Using PET-OMat-S in UPET 0.3.1, we searched for the biaxial strain in the (001) plane that brings the density of WMoO6 (P4cc) to 5.60 g/cm³, with a tolerance of 0.01 g/cm³. Only the settings -2.25, -1.5, -0.75 and 0 % were available for runs, and no values between them have been computed.

The search opened with a run at 0 %, which gave 5.53 g/cm³. Since stretching a crystal usually lowers its density, and the value found so far was too low, the search shifted to -0.75 %, where the result was 5.60 g/cm³. Since this is within the tolerance, the search was complete.